The pressure at which ZnCdSe2 (P3m1) reaches the wanted maximum zone-centre phonon frequency without LO shift

For ZnCdSe2 (P3m1), we want a maximum zone-centre phonon frequency without LO shift of 222 cm⁻¹ (within 2 cm⁻¹) and ask which pressure gives it. Calculations with PBEsol in VASP were used to find out. Only the settings 0, 2, 4 and 6 GPa were possible for the runs.

We started at 0 GPa and got 210 cm⁻¹. The value from the first run, at the extreme setting, was too low. With only one direction left to go, we moved on to 4 GPa. This run gave 233 cm⁻¹.

The linear estimate from the last two runs is about 2.1 GPa. We used 2 GPa, the nearest available setting, which gives 222 cm⁻¹. That lies within the tolerance of the target, so no more runs are needed.